We look for the biaxial strain in the (0001) plane that brings the mean nearest-neighbour distance of BiSbTeSe2 (R3m) to 2.8959 Å (tolerance 0.0020 Å), calculating with LDA in CP2K. Settings available for runs: -1.2, 0, +1.2 and +2.4 %. Intermediate values are not covered.

The first run, at −1.2 %, gives 2.8859 Å. The value so far is too low. Since stretching a crystal usually moves its atoms apart, the next setting is 0 %, which gives 2.8972 Å. The result lies within the tolerance, and the search ends after two runs.